Among 11 crystals of space group C2, a crystal is sought whose minimum direct gap lies within 0.060 eV of 1.914 eV. The minimum direct gap is obtained candidate by candidate from r2SCAN calculations in the unnamed plane-wave code. Earlier calculations give the following values of the mean nearest-neighbour distance for the candidates.

```
candidate      mean nearest-neighbour distance (Å)
AlGa2In3P6                                  2.4258
Hg4GeSnSe8                                  2.5304
In2Au2SeS3                                  2.4001
Ge4Se7S                                     2.3373
GaPSe2S2                                    2.1520
Mg2Cd2Te3Se                                 2.6908
Cs2Ag2SiGeO6                                1.9600
Al3Ga2As5                                   2.4560
Mg2Cd2HgTeSe4                               2.6221
Mg2Ge2Sb3P                                  2.5157
In2Ag2TeSe3                                 2.6483
```

The choice among the candidates draws on earlier results for crystals of space group C2, in which those with a larger mean nearest-neighbour distance mostly have a smaller minimum direct gap. The first candidate is In2Ag2TeSe3, whose minimum direct gap comes out as 0.423 eV. The last result is too low, so a crystal with a smaller mean nearest-neighbour distance was taken next: GaPSe2S2, with a mean nearest-neighbour distance of 2.1520 Å. It gave 2.350 eV. From a linear estimate through the last two points, a mean nearest-neighbour distance of about 2.2643 Å is expected to meet the target. Ge4Se7S, with 2.3373 Å, lies closest, and it gave 2.316 eV. The result lies above the target. Accordingly, Al3Ga2As5 was selected, whose mean nearest-neighbour distance of 2.4560 Å is larger. Its calculation yielded 1.951 eV. This identifies the crystal sought, and no further candidates need to be examined.